We have 10 point defects in crystals that contain silicon and want one with a change in volume per atom of 3.455 %, give or take 0.200 %. The change in volume per atom is calculated with PBE, using CP2K 2026.2, for one crystal at a time. From earlier calculations we already know the distance to the site's neighbours of every candidate. These values are collected in the following table.

| candidate | crystal structure | defect | mean distance to neighbours (Å) |
|---|---|---|---|
| Ti2V2Si7Ge | C2 | 14.3% Cu | 2.632 |
| Si4GeSn3 | P2 | 25% Bi | 2.831 |
| Si3Ge5 | Cm | Al-doped, cell of 32 atoms | 2.450 |
| Ni3PtSi4 | P4mm | 16.7% Co | 2.522 |
| Si5Ge3Sn2 | R3m | 11.1% As | 2.601 |
| Pt2Ir2Si3Ge | Pm | 16.7% As | 2.658 |
| Si5Sn | Fmm2 | Ge-doped, cell of 36 atoms | 2.450 |
| WSiGe | Cm | 11.1% Bi | 2.820 |
| Si3Ge | Pmm2 | P-doped, +1% biaxial strain in the (100) plane, cell of 32 atoms | 2.364 |
| Si4Ge7Sn | P3m1 | As-doped, cell of 36 atoms | 2.564 |

The search is guided by a trend seen in earlier results for point defects in crystals that contain silicon, where a larger distance to the site's neighbours mostly goes with a larger change in volume per atom.

We start with Si4GeSn3 with 25% Bi. Its change in volume per atom is 11.391 %.

That is too high, so we turn to a crystal with a smaller distance to the site's neighbours: Ni3PtSi4 with 16.7% Co, with 2.522 Å. It gives −0.803 %.

A straight line through the last two results puts the target at a distance to the site's neighbours of about 2.630 Å. Of the candidates left, Ti2V2Si7Ge with 14.3% Cu comes nearest, with 2.632 Å, and it gives 1.026 %.

A linear estimate from the last two results points to a distance to the site's neighbours near 2.778 Å. The closest remaining candidate is WSiGe with 11.1% Bi (2.820 Å), which gives 3.333 %.

This crystal is the one we were looking for, since its result lies within the tolerance of the target.